This section searches 11 crystals of four elements for one whose band gap is 1.2 eV, within 0.2 eV. Each candidate is calculated separately with PBE+D3(BJ) in CP2K. The crystal structures were relaxed beforehand with PBEsol, a different method from the one used for these values.

For each candidate, the mean atomic mass is known in advance. The values are:

<table>
<tr><th>candidate</th><th>mean atomic mass (u)</th></tr>
<tr><td>AlGaIn2P4 (P3m1)</td><td>56</td></tr>
<tr><td>AlGaInN3 (P3m1)</td><td>42</td></tr>
<tr><td>AlGaInAs3 (P3m1)</td><td>73</td></tr>
<tr><td>AlInAg2Se4 (Ama2)</td><td>84</td></tr>
<tr><td>Ga2In2Sb3P (P3m1)</td><td>96</td></tr>
<tr><td>MgCdC2O6 (R-3)</td><td>26</td></tr>
<tr><td>AlGaInP3 (P3m1)</td><td>51</td></tr>
<tr><td>Al2GaB3N6 (Cm)</td><td>20</td></tr>
<tr><td>Si4Ge2SnC3 (P3m1)</td><td>41</td></tr>
<tr><td>Al3Ga3Sb2P4 (Cm)</td><td>55</td></tr>
<tr><td>GaBSeO2 (Ima2)</td><td>38</td></tr>
</table>

Earlier results for crystals of four elements show that a higher mean atomic mass mostly goes with a smaller band gap. This tendency guided the choice of candidates. Starting with Al3Ga3Sb2P4, the calculated value is 0.8 eV. The result lies below the target, so AlGaInP3, whose mean atomic mass is lower at 51 u, is calculated next. It yields 1.2 eV. As the result lies within the tolerance, the search ended with this crystal.